Among 12 films with (001) faces that contain silver, the aim was to find one with a surface energy of 2.5 J/m², within 0.1 J/m². Each candidate was calculated separately with PBEsol in the unnamed plane-wave code. Before the search, the mean nearest-neighbour distance of each candidate was collected from earlier calculations:

\begin{tabular}{lrrr}
\hline
candidate & crystal structure & film & mean nearest-neighbour distance (Å) \\
\hline
AgIO4(001) & I4\_1/a & 11.7 Å & 1.9044 \\
Ag(001) & fcc & 6.2 Å & 2.8401 \\
AlAg8(001) & I4/mmm & 8.1 Å & 2.7837 \\
Ag2SeO4(001) & Fddd & 15.7 Å & 1.8494 \\
KAgSiO3(001) & C2/c & 7.5 Å & 1.8708 \\
In5Ag2(001) & C2/m & 14.2 Å & 2.9192 \\
ZrAg(001) & P4/nmm & 13.1 Å & 2.8631 \\
LiAgF4(001) & P2\_1/c & 8.1 Å & 1.8553 \\
Cu2AgSn(001) & Cmcm & 4.4 Å & 2.6304 \\
Ag2CO3(001) & P2\_1/m & 4.9 Å & 1.5468 \\
CuAgSn(001) & I4/mmm & 13.3 Å & 2.6887 \\
Zr2Ag(001) & I4/mmm & 6.0 Å & 2.9371 \\
\hline
\end{tabular}

Earlier results showed a trend for films with (001) faces that contain silver: those with a larger mean nearest-neighbour distance mostly had a higher surface energy. This guided which candidate was tried.

For the first candidate, AgIO4(001), the surface energy was 0.2 J/m².

This was too low, so a crystal with a larger mean nearest-neighbour distance was chosen next: Zr2Ag(001), whose mean nearest-neighbour distance was 2.9371 Å. It gave 2.4 J/m².

This was the crystal that was being looked for, so the search ended.